The density of MnFe2Ni7Pt2 (Pmmm) as a function of the strain along [001] under uniaxial stress

Using VASP with PBE, we search for the strain along [001] under uniaxial stress at which the density of MnFe2Ni7Pt2 (Pmmm) comes to 11.010 g/cm³ within 0.005 g/cm³. Runs are only possible at the following settings: -1, 0, +1 and +2 %.

At +2 %, the starting point, the result is 10.979 g/cm³. So far the value is too low. Since stretching a crystal usually lowers its density, the next run moves to the side that this points to, with 0 %, and gives 11.041 g/cm³. A linear estimate from the last two results puts the target near +1.0 %. We therefore run at +1 %, the closest available setting, and obtain 11.012 g/cm³. Since this lies within the tolerance, no further runs are needed.